To find the pressure at which Lu2TlAg (Heusler) has a mean nearest-neighbour distance of 3.0906 Å (within 0.0040 Å), I did a series of PET-MAD-S 1.6 runs with UPET 0.3.1. We can run at 0, 1.5, 3, 4.5 and 6 GPa, but not at anything in between or beyond those.

Starting at 6 GPa, I obtained 3.0567 Å. Because pressure usually brings the atoms closer together, a value that is too low tells you which side of the range to search. I therefore went to 4.5 GPa and got 3.0717 Å. Going by a straight line through the two most recent runs, the target should lie near 2.6 GPa. I used the nearest available setting, 3 GPa, which gave 3.0883 Å. That falls within the tolerance, so no further runs were needed.